Pressure and the mean nearest-neighbour distance of Ga2O3 (R-3c)

Calculations with PBEsol in Quantum ESPRESSO 7.5 are used to determine the pressure at which Ga2O3 (R-3c) has a mean nearest-neighbour distance of 1.913 Å, within 0.001 Å. Runs can be carried out at 0, 1.5, 3 and 6 GPa, and at no other settings.

The search begins at 0 GPa, where the result is 1.929 Å. It is known that pressure usually brings the atoms closer together. With the current value too high, the search therefore continues at 3 GPa, where the result is 1.921 Å. A straight line through the last two runs reaches the target at about 6.0 GPa. The nearest available setting is 6 GPa, which gives 1.913 Å. Since the target of 1.913 Å is met within the tolerance, the search stops here.